**Data for films with (10-11) faces: locating a given surface energy**

A surface energy of 0.732 J/m², to within 0.070 J/m², is sought among 13 films with (10-11) faces. Each candidate in turn is calculated with PET-OMat-S in UPET.

The following table lists the mean nearest-neighbour distance of the candidates, drawn from calculations carried out earlier.

```
candidate        crystal structure    film  mean nearest-neighbour distance (Å)
Mn4Cu(10-11)                  R-3m   6.4 Å                               2.3575
Sn4As3(10-11)                 R-3m  10.7 Å                               2.7626
Al(10-11)                     R-3m  17.5 Å                               2.6077
Ni2Cu3(10-11)                 R-3m   8.7 Å                               2.4537
SrCd2As2(10-11)              P-3m1   6.8 Å                               2.7881
FeSn(10-11)                 P6/mmm   5.2 Å                               2.5536
Ta2NbC3(10-11)               P-62m  10.0 Å                               2.0993
CaAl2Ge2(10-11)              P-3m1   6.5 Å                               2.5992
NaHg2(10-11)                P6/mmm  10.7 Å                               3.1180
NbB2(10-11)                 P6/mmm   8.3 Å                               1.9651
NbFe6Ge6(10-11)             P6/mmm   7.7 Å                               2.4613
VCo6Ge6(10-11)              P6/mmm   3.7 Å                               2.3132
Ag2Au(10-11)             CdI2 type   7.2 Å                               2.9060
```

The choice is guided by earlier results for films with (10-11) faces: within that group, those with a larger mean nearest-neighbour distance mostly show a lower surface energy. For Ta2NbC3(10-11), the first candidate, the surface energy comes out at 2.197 J/m². The value is too high. A crystal with a larger mean nearest-neighbour distance is taken next, Sn4As3(10-11) (2.7626 Å), and gives 0.431 J/m². A linear estimate based on the last two results puts the required mean nearest-neighbour distance at about 2.6495 Å. The nearest candidate left is Al(10-11), with 2.6077 Å, and the calculation gives 0.697 J/m². Being within the tolerance, this crystal satisfies the search, and no further candidates are examined.